The question is which biaxial strain in the (0001) plane brings the band gap of BN (wurtzite) to 6.818 eV, within 0.010 eV. Calculations with G0W0@PBE in VASP 6.6.1 answer it. All crystal structures come from an earlier relaxation with PBEsol. The available settings are -0.75, 0, +0.75 and +1.5 %. No others can be run.

Starting at +1.5 % yields 6.865 eV. The first setting lay at the edge of the range. The resulting value was too high. The search could only continue in one direction. It continued with 0 %. The value there is 6.719 eV.

Fitting a straight line to the last two points puts the target at about +1.02 %. The run at +0.75 %, the nearest option, gives 6.812 eV. The value falls inside the tolerance. The search took three runs in all.

For reference, each run from the steps above is listed here in sequence.

| strain (%) | band gap (eV) |
|---|---|
| 1.5 | 6.865 |
| 0 | 6.719 |
| 0.75 | 6.812 |